This search covers 8 sheets that contain chlorine. We seek an ionisation energy of 7.1 eV within 0.1 eV. Each candidate is calculated in turn with HSE06 in the unnamed code. The crystal structures were relaxed with PBEsol beforehand. The table lists the band gap of each candidate, taken from earlier calculations.

| candidate | band gap (eV) |
|---|---|
| CuCl2 | 2.47 |
| MnNiCl4 | 3.55 |
| PdPtCl4 | 2.76 |
| CdNiCl4 | 4.43 |
| PdPtBrCl3 | 2.68 |
| MgNiCl4 | 4.42 |
| Pd2Pt2Br7Cl | 2.50 |
| InClO | 4.26 |

Among sheets that contain chlorine, those with a larger band gap mostly have a higher ionisation energy, according to earlier results. The search uses this trend.

We start with Pd2Pt2Br7Cl. It gives 6.9 eV.

Below the target, the search moves to a larger band gap and takes PdPtCl4 (2.76 eV). This gives 7.3 eV.

A straight line through the last two results puts the target at a band gap of about 2.63 eV. Of the remaining candidates, PdPtBrCl3 comes nearest, at 2.68 eV. It gives 7.2 eV.

It meets the target within the tolerance. The search ends after three runs.